### Worked solution: a target band gap among crystals of space group R-3m that contain fluorine

The task is to pick from 10 crystals of space group R-3m that contain fluorine one whose band gap is 4.9 eV, to within 0.3 eV. I run WC calculations in FLEUR MaX-R8.1 for one candidate after another. I took the crystal structures from earlier relaxations with PBEsol.

Known in advance is the mean atomic mass of each candidate, as follows.

```
candidate  mean atomic mass (u)
Na4LiF5                    19.4
NaTlF2                     66.3
YOF                        41.3
Y2CF                       52.2
RbNaF2                     36.6
La2CF                      77.2
KNaF2                      25.0
LaYCF                      64.7
Na3Li2F5                   17.8
CsNaF2                     48.5
```

Among crystals of space group R-3m that contain fluorine, a higher mean atomic mass has mostly gone with a smaller band gap in earlier results, and this guides my choice.

1. For Na4LiF5, my first candidate, I obtain 6.4 eV.
2. Too high. I move to a higher mean atomic mass and choose KNaF2 (25.0 u), which gives 6.2 eV.
3. A linear estimate from the last two results gives a mean atomic mass of about 61.4 u. The closest remaining candidate is LaYCF (64.7 u), which yields 0.0 eV.
4. A straight line through the last two results puts the target at a mean atomic mass of about 33.3 u. Of the crystals left, RbNaF2 comes nearest (36.6 u), and it gives 5.8 eV.
5. The straight line through the last two results crosses the target at a mean atomic mass of about 41.0 u. I therefore calculate YOF (41.3 u), which gives 5.0 eV.

The result is within the tolerance, so this is the crystal I wanted.